# A step-by-step search among crystals that contain barium for a target volume per atom

We have 10 crystals that contain barium. We want one with a volume per atom of 12.298 Å³, give or take 0.500 Å³. Each candidate is calculated separately with PET-MAD-S 1.6 in UPET. The table below lists the mean atomic mass of every candidate. These values are already known.

| candidate | mean atomic mass (u) |
|---|---|
| Ba2TaBiO6 (C2/m) | 76.1 |
| BaHCl (P4/nmm) | 57.9 |
| Ba3PdO4 (I4/mmm) | 72.8 |
| BaSrF4 (R-3m) | 50.2 |
| BaNaGa3P4 (P-43m) | 54.8 |
| Ba2SrSeO6 (R-3) | 53.7 |
| BaSrGe6 (Fm-3m) | 82.6 |
| Ba2In2O5 (Ima2) | 64.9 |
| BaSrTi2O6 (Pm) | 41.7 |
| Ba5Br8Cl2 (P4/n) | 93.1 |

For crystals that contain barium, a higher mean atomic mass mostly goes with a larger volume per atom. Earlier results show this. It helps us pick the next candidate. We start with Ba2In2O5. The calculation gives 17.041 Å³. The result is above what we want. We turn to Ba2SrSeO6, which has a lower mean atomic mass of 53.7 u. Its calculation gives 14.664 Å³. A linear estimate from the last two results places the target near a mean atomic mass of 42.6 u. The closest remaining candidate is BaSrTi2O6, at 41.7 u, giving 12.463 Å³. That is a match. The crystal meets the target of 12.298 Å³, and the search ends after three runs.